### A scan over the strain along [100] under uniaxial stress to reach a wanted uniaxial stress for Sc2Al3GaN6 (Cm)

We want to find the strain along [100] under uniaxial stress that brings the uniaxial stress of Sc2Al3GaN6 (Cm) to 0.970 GPa, give or take 0.200 GPa, using MACE-MPA-0 in MACE. Runs can be done at -1, -0.5, +0.5 and +1 %, but not at any setting in between or beyond.

Our starting point is +1 %, which gives 1.836 GPa. So far the value is too high. Since more stretching needs more tensile stress, the next setting to try is -0.5 %, which gives -1.058 GPa. A linear estimate from the last two runs points to about +0.55 %. We use +0.5 %, the nearest setting we can run, and obtain 0.974 GPa. This result is close enough, so no further runs are needed.